At which thickness of a hydrogen-capped film with (11-20) faces does the electron affinity of Si2GeSn (R3m) come to 2.83 eV, within 0.03 eV? Calculations with MS2 in VASP answer this. All structures were first relaxed with r2SCAN, and these relaxed structures were used here. At present, the runs are limited to 4.1, 6.2, 8.3 and 10.3 Å.

Starting at 10.3 Å gives a value of 3.38 eV.
With the first run at an extreme setting and a result above the target, there is no room to go further out. The search continues with 6.2 Å and obtains 3.15 eV.
That step moved in the right direction without reaching the target. A run at 4.1 Å, further on, gives 2.81 eV.
That result is close enough to 2.83 eV, and the search stops after three runs.